### Step by step: choosing the strain along [010] under uniaxial stress for a wanted uniaxial stress in MoO3 (Cmcm)

For MoO3 (Cmcm), we looked for the strain along [010] under uniaxial stress at which the uniaxial stress was -0.14 GPa, give or take 0.03 GPa. We ran rev-vdW-DF2 in VASP 6.6.1 at one setting after another. We restricted ourselves to -1, -0.5, +0.5 and +1 %, because no calculations could be carried out at any other setting.

Our first run was at +1 %. It gave 0.24 GPa. We were too high at this stage. Since more stretching needs more tensile stress, we moved to -0.5 %, on the side that should correct this. That run gave -0.13 GPa. Since this was close enough to the target of -0.14 GPa, no further runs were needed.